**Worked exercise: finding the pressure that gives RbNaO (P4/nmm) a chosen volume per atom**

Problem: at which pressure does the volume per atom of RbNaO (P4/nmm) reach 22.2 Å³, within 0.2 Å³? We answer this with calculations using PBEsol in Quantum ESPRESSO. Runs are possible only at the settings 0, 1.5, 3 and 6 GPa.

Start with a run at 3 GPa. This gives 19.6 Å³. We have a value that is too low. It is known that pressure lowers the volume per atom. That points the search toward 0 GPa. With 0 GPa we obtain 22.3 Å³. The value matches the target within the tolerance. The search is complete after two runs.